At which biaxial strain in the (001) plane does Si4GeSn3 (Cm) have a density of 4.22 g/cm³, within 0.01 g/cm³? We answer this question with PET-OMat-S calculations in UPET. Our runs are limited to the settings -1.2, 0, +1.2 and +2.4 %.

At -1.2 %, our first run yields 4.34 g/cm³. So far the result is too high. We know that stretching a crystal usually lowers its density. This points to 0 %, which yields 4.28 g/cm³. A linear estimate from the last two points puts the target at about +1.2 %. The closest setting available is +1.2 %, and it yields 4.22 g/cm³. With 4.22 g/cm³ at +1.2 %, the search reaches its target. It needs three runs.